**Which of the films that contain zirconium has the wanted ionisation energy**

We look for an ionisation energy of 6.84 eV, within 0.10 eV, among 10 films that contain zirconium. The candidates are calculated one after the other with PBE0@PBE, run in GPAW. The crystal structures were relaxed beforehand with PBEsol, a different method from the one used for these values. Earlier calculations provide a useful starting point. The table lists the band gap of every candidate.

```
candidate,crystal structure,film,band gap (eV)
ZrS2(010),P2_1/c,12.7 Å,2.4
Ca2ZrSnS6(010),P2_1/c,7.0 Å,2.9
Zr4HfO10(100),I4/m,8.0 Å,3.1
Zr3Se2O4(001),–,"8 Å, Se at the surface",2.6
Zr3S2O4(100),–,"8 Å, S at the surface",3.2
ZrGeO4(001),I4_1/a,7.9 Å,6.6
ZrGeSO3(001),–,"10 Å, S at the surface",3.0
ZrO2(100),P4_2/nmc,7.2 Å,6.1
BaSrZr2O6(100),I-42m,5.8 Å,5.8
ZrSiC2(11-20),P6_3mc,8.2 Å,2.3
```

We can make use of earlier results for films that contain zirconium. In those, the band gap and the ionisation energy mostly rise together, so a larger band gap points to a higher ionisation energy. Our first calculation is for Zr3Se2O4(001). The ionisation energy is 6.72 eV. We are below the target, so the next crystal should have a larger band gap. Ca2ZrSnS6(010) fits, with 2.9 eV, and gives 6.87 eV. This is within the tolerance of the target, so this crystal is the one we were looking for.